### Adjustment of biaxial strain in the (001) plane to obtain a prescribed in-plane stress for Y3TaO7 (Cmcm)

It is to be determined at which biaxial strain in the (001) plane the in-plane stress of Y3TaO7 (Cmcm) reaches 5.6 GPa, within 0.6 GPa. This is answered by calculations with PBE in VASP. Runs are possible at the following settings only: -2, -1, +1 and +2 %.

The first run is made at -1 % and gives -2.9 GPa. The next setting is +1 %, since the value so far is too low and more stretching needs more tensile stress. The run with +1 % returns 2.7 GPa. A straight line through the last two runs reaches the target at about +2.0 %. The nearest available setting, +2 %, is used next and gives 5.3 GPa. This result is accepted as within the tolerance, and the search is concluded.